At which biaxial strain in the (10-10) plane does the in-plane stress of YB2 (P6/mmm) reach −3.2 GPa, within 0.6 GPa? We answer this with WC calculations in Quantum ESPRESSO. The choice is limited to -1.5, -0.75, +0.75 and +1.5 %, the only settings at which runs can be made.

A first run at +0.75 % gives 3.1 GPa. So far the result is too high. We know that more stretching needs more tensile stress, so we move to −0.75 % and get −3.3 GPa. This is within the tolerance, so the search stops here. For exactly −3.2 GPa, interpolation between the runs gives about −0.727 %.